Aim: find the biaxial strain in the (010) plane at which W3MoSe8 (Pmm2) has an effective hole mass of 0.740 mₑ (tolerance 0.008 mₑ). Method: PBE+D3(BJ), run in GPAW 26.7.0. We are restricted to 0, +1.5, +3 and +4.5 %. Any other setting cannot be run.

First run at 0 %: 0.864 mₑ.

An end setting was used first and its value is too high. Only one side is left to search, and +1.5 % comes next, with 0.793 mₑ.

A straight line through the last two runs reaches the target at about +2.6 %. Nearest available setting is +3 %, which gives 0.737 mₑ.

This is close enough to 0.740 mₑ, so the search ends here, after three runs.

The runs, tabulated in the order they were performed:

| strain (%) | hole mass (mₑ) |
|---|---|
| 0 | 0.864 |
| 1.5 | 0.793 |
| 3 | 0.737 |